Goal: find the pressure that brings the lattice parameter c of Al6C3N2 (R-3m) to 40.5373 Å, give or take 0.0400 Å. Method: MACE-MPA-0, code: MACE 0.3.16. Calculations can be done at 0, 3, 6 and 12 GPa, and at no other setting.

Starting point: 0 GPa, which gives 40.7306 Å. Our last value was too high, and since pressure usually shortens the lattice parameters, we know where to look next. The run at 6 GPa gives 40.3077 Å. The linear estimate from the two latest results is about 2.7 GPa. At 3 GPa, the nearest available setting, the result is 40.5126 Å. That is close enough to 40.5373 Å to count, so the search ends after three runs.

For reference, here are all the runs from this entry, in the order they were done.

\begin{tabular}{lr}
\hline
pressure (GPa) & c (Å) \\
\hline
0 & 40.7306 \\
6 & 40.3077 \\
3 & 40.5126 \\
\hline
\end{tabular}